The question was at which biaxial strain in the (0001) plane the minimum direct gap of Mo4Se7S (P3m1) came to 0.988 eV, within 0.008 eV. This was answered by LDA calculations in SIESTA 5.4.2. The crystal structures had been relaxed with PBE+D3(BJ) before these calculations. Runs were possible only at -0.5, 0, +0.5 and +1 %.

A first calculation at −0.5 % gave 1.149 eV. The first run had used a setting at one end of the range, and its result was too high. Only settings on one side were left, so 0 % came next. It gave 1.093 eV. The last two results, joined by a straight line, put the target near +0.94 %. The next run was at +1 %, the closest available, and gave 0.990 eV. The result lay within the tolerance, so the search stopped there.

The full list of runs, in order of execution, is given below.

```
strain (%)  minimum direct gap (eV)
−0.5                          1.149
0                             1.093
1                             0.990
```